For YInGe2Te5 (P3m1), we vary the biaxial strain in the (0001) plane until the volume per atom matches 29.44 Å³ to within 0.06 Å³, calculated with rev-vdW-DF2 in VASP. Only the settings -3, -2, -1 and 0 % are admissible for the calculations.

We start at 0 % and obtain 30.14 Å³. -2 % is chosen next because the value is too high and stretching a crystal usually gives it more volume. This run gives 29.41 Å³. This lies within the tolerance, and the search ends after two runs.